Which of 11 crystals of space group P4/mmm has a Debye temperature of 264.19 K, within 20.00 K? Runs with PBEsol in the unnamed code test one candidate at a time. Known values of volume per atom from earlier calculations are given in the table for each candidate.

| candidate | volume per atom (Å³) |
|---|---|
| SrIn2Ag | 24.6 |
| ThSc | 27.2 |
| Zn2AsH | 13.9 |
| NbRuMo2 | 15.3 |
| Mg2TaPt3 | 15.6 |
| Al6Co3PtRu2 | 12.5 |
| Ta5RuW4 | 16.3 |
| Ca3MgO4 | 12.7 |
| VCu3 | 11.7 |
| Zr3HfN4 | 11.7 |
| ZrHfTi2N4 | 10.6 |

Guide for the search: in earlier results for crystals of space group P4/mmm, the Debye temperature is mostly lower where the volume per atom is larger.

Al6Co3PtRu2 is calculated first. The Debye temperature is 504.42 K.

This is too high. The next choice is Ta5RuW4, whose volume per atom is larger, at 16.3 Å³. It gives 309.38 K.

Too high. So the next candidate has a larger volume per atom. This is SrIn2Ag, at 24.6 Å³. Result: 190.59 K.

Search ended. Based on the results so far and the search rule, the wanted crystal should have a volume per atom between 16.3 Å³ and 24.6 Å³. No untried candidate lies in this range. The closest result was that of Ta5RuW4, with 309.38 K.